What share of O replaced by S puts the volume per atom of LiO (P6_3/mmc) at 12.457 Å³? Within 0.400 Å³ is good enough. We try settings one by one with PBE in Quantum ESPRESSO. Runs are possible at 0, 25, 50, 75 and 100 %. That's the full list.

Start with 100 %. It comes out at 16.556 Å³.

Too high at the extreme setting. So we can drop that end and look only the other way. 50 % is next. The result is 12.719 Å³. Close enough to 12.457 Å³. We can stop.